### Selecting among crystals of space group R3 a crystal with a chosen elastic constant C12

This section shows how to search a set of 12 crystals of space group R3 for an elastic constant C12 of 148.41 GPa, within 5.00 GPa. The elastic constant C12 of each candidate is calculated in turn with r2SCAN in the unnamed plane-wave code. Before we begin, it is helpful to see the formation energy of each candidate. The values in the table come from earlier calculations.

<table>
<tr><th>candidate</th><th>formation energy (eV/atom)</th></tr>
<tr><td>LuScAlBiO6</td><td>−2.9425</td></tr>
<tr><td>Mg6Se5S</td><td>−1.5025</td></tr>
<tr><td>Si11Ge</td><td>0.0158</td></tr>
<tr><td>Sc3InO6</td><td>−3.3232</td></tr>
<tr><td>ScAlGa2O6</td><td>−2.7901</td></tr>
<tr><td>LuAlGa2O6</td><td>−2.7699</td></tr>
<tr><td>ScGa5N6</td><td>−0.8282</td></tr>
<tr><td>ScAl3O6</td><td>−3.3955</td></tr>
<tr><td>Li2TaNbO6</td><td>−2.8699</td></tr>
<tr><td>Cd6Se5S</td><td>−0.7720</td></tr>
<tr><td>Co4SiGe3</td><td>−0.1298</td></tr>
<tr><td>AlGa3O6</td><td>−2.3749</td></tr>
</table>

Within crystals of space group R3, earlier results show that the elastic constant C12 is mostly lower when the formation energy is higher. This observation guides the choice that follows. A first calculation is made for ScGa5N6. The result is 139.20 GPa. We are below the target, so we look for a lower formation energy. The choice falls on Mg6Se5S, with −1.5025 eV/atom, which gives 42.28 GPa. Against our expectation, Mg6Se5S takes us further from the target. Evidently the formation energy does not determine the result on its own. Since the value is too low, the next candidate should have a lower formation energy. We take ScAl3O6 (−3.3955 eV/atom) and find 177.15 GPa. Assuming a straight line through the two most recent points, the target should correspond to a formation energy of about −2.9921 eV/atom. We therefore calculate LuScAlBiO6, whose formation energy of −2.9425 eV/atom is closest, and obtain 150.69 GPa. This is the crystal we were looking for, and the search ends here after four runs.